**Adjusting the biaxial strain in the (001) plane to obtain a chosen minimum direct gap for GeO2 (rutile)**

To find out at which biaxial strain in the (001) plane the minimum direct gap of GeO2 (rutile) equals 1.176 eV to within 0.020 eV, a series of LDA calculations was run in SIESTA. All calculations were done on structures that had previously been relaxed with PBEsol. Only the settings -1.2, 0, +1.2 and +2.4 % were available for the runs.

At 0 %, the first calculation gives 1.273 eV. As the value so far is too high and one run gives no direction, a second calculation at −1.2 % was carried out, with the result 1.404 eV.

According to a straight line through the last two points, the target lies at about +0.9 %. The nearest setting that can be used is +1.2 %, which gives 1.165 eV. As this falls within the allowed deviation from 1.176 eV, the search stopped here, having taken three runs in total.